### Selecting among crystals that contain silver by their band gaps

This search targets a band gap of 3.01 eV (within 0.09 eV) among 11 crystals that contain silver. I calculate candidates one by one with HSE06@PBE in GPAW. The structures used here had been relaxed beforehand with PBE, a different method.

Below, the candidates are listed with their mean atomic mass, which is already known.

```
candidate   structure  mean atomic mass (u)
Li3AgBrCl3       I4mm                  39.4
CsAgCl2          Cmcm                  77.9
LiAg3O2          Ibam                  60.4
RbAgGeF6         P3m1                  42.2
Ag2HBr         P4/nmm                  74.2
BaAg2SnS4        I222                  75.0
Ag2IBr           Imm2                 105.6
Ag3AsSe3          R3c                  90.8
Sr2InAgO4      P4/mmm                  57.7
AlAgSi2N4         I-4                  30.9
Ag2ICl           R-3m                  94.5
```

Among crystals that contain silver, a higher mean atomic mass has mostly gone with a smaller band gap in earlier results, and I rely on this to choose among the candidates.

A first calculation for Ag3AsSe3 yields 1.50 eV.

Since the value is too low, the next candidate should have a lower mean atomic mass. I take LiAg3O2 (60.4 u), which yields 1.70 eV.

The value lies below the target, so I select AlAgSi2N4, with a lower mean atomic mass of 30.9 u. I find 3.04 eV.

I therefore take this crystal as the one I was looking for, since its result meets the target within the tolerance. In total I made three runs.